# Dependence of the lattice parameter a of NaScO2 (R-3m) on the pressure

For NaScO2 (R-3m), the pressure is varied until the calculated lattice parameter a equals 3.122 Å within 0.003 Å. All runs use PBEsol in VASP. Calculations are available only at the settings 0, 2, 4 and 8 GPa.

The first run, at 0 GPa, gives 3.151 Å. At this stage the value was too high. It is known that pressure usually shortens the lattice parameters. The search therefore turned to 4 GPa, and the result was 3.123 Å. That result is within the tolerance, and the search is complete after two runs.